### Looking through crystals of space group Fmm2 that contain copper for a target value of maximum zone-centre phonon frequency without LO shift

Goal: among 10 crystals of space group Fmm2 that contain copper, find one with a maximum zone-centre phonon frequency without LO shift of 378 cm⁻¹ (tolerance 7 cm⁻¹). Each candidate is calculated separately in UPET at the PET-OMat-S level.

Each candidate already has a calculated volume per atom. These are:

\begin{tabular}{lr}
\hline
candidate & volume per atom (Å³) \\
\hline
CoNiCu & 11.24 \\
Cu2SnP2Cl2 & 22.56 \\
Cu3W4 & 14.54 \\
Cu2GeP2Cl2 & 21.00 \\
NiCuIr & 12.93 \\
Al3Cu2Pt & 14.38 \\
Cu2SiP2Cl2 & 23.29 \\
NiCuRh & 12.62 \\
Al3Cu2Ag & 15.22 \\
NiCuRu & 12.53 \\
\hline
\end{tabular}

For crystals of space group Fmm2 that contain copper, earlier results link a larger volume per atom with a higher maximum zone-centre phonon frequency without LO shift in most cases. Candidates are picked with this in mind.

1. Run 1 is Cu2SiP2Cl2. Result: 551 cm⁻¹.
2. To bring the value down, Al3Cu2Ag is chosen (volume per atom 15.22 Å³, smaller). Result: 316 cm⁻¹.
3. The result lies below the target. The next candidate therefore has a larger volume per atom: Cu2GeP2Cl2, at 21.00 Å³, which gives 428 cm⁻¹.

Closest so far: Cu2GeP2Cl2, at 428 cm⁻¹. The search rule and the results point to a volume per atom from 15.22 Å³ to 21.00 Å³ for the wanted crystal, and no untried candidate has one in that range. Search closed after three runs with no crystal found.